A work function of 3.17 eV, to within 0.09 eV, is wanted from among 11 films with (001) faces that contain oxygen. The work function is worked out in Quantum ESPRESSO with PBEsol, one crystal at a time. Each candidate has a known mean nearest-neighbour distance from earlier calculations. They are as follows.

```
candidate       crystal structure                     film  mean nearest-neighbour distance (Å)
SrRuO3(001)                  Pnma                    5.5 Å                                 2.02
RhO2(001)                  rutile                    4.6 Å                                 1.89
MoO2(001)                   Fd-3m                    4.1 Å                                 1.94
MgFe2O3(001)               I4/mmm                    6.4 Å                                 2.10
CoO(001)                rock salt                    8.4 Å                                 2.02
Cu2AuO6(001)                    –   7 Å, Cu at the surface                                 1.97
Cd3Fe2O5(001)                   –  12 Å, Fe at the surface                                 2.18
Li2TiInO4(001)                  –   8 Å, In at the surface                                 1.98
Ba2CuO3(001)                 Immm                   12.9 Å                                 2.18
Mn2CoO3(001)                 Immm                    4.5 Å                                 2.08
BaCuPbO3(001)                   –  13 Å, Pb at the surface                                 2.14
```

In earlier results for films with (001) faces that contain oxygen, the work function was mostly smaller where the mean nearest-neighbour distance was larger. This rule, limited to films with (001) faces that contain oxygen, informs the selection.

1. For SrRuO3(001), the first candidate, the work function is 4.28 eV.
2. Above the target, so the search moves to a larger mean nearest-neighbour distance. MgFe2O3(001), with 2.10 Å, gives 3.17 eV.

This crystal is the one sought. The search is complete after two runs.